The goal is a lattice parameter a of 14.4284 Å for In5SbAs4 (Cm), give or take 0.0100 Å. The question is what share of In replaced by Pb gets there. We use LDA calculations in SIESTA 5.4.2 to find out. Runs were possible at a fixed set of settings only. These were 0, 6.67, 10 and 20 %.

At 10 %, the calculation gives 14.5158 Å.

The result is above the target. We need a second point to learn the direction. At 6.67 %, we get 14.4695 Å.

Right direction, too small a step. At 0 %, further on, the result is 14.4029 Å.

The search ends without a match. The target of 14.4284 Å lies between the results for 0 % and 6.67 %, two neighbouring settings. Neither result is within the tolerance. The closest is 0 %, with 14.4029 Å. A straight line between the two results reaches the target at about 2.6 %.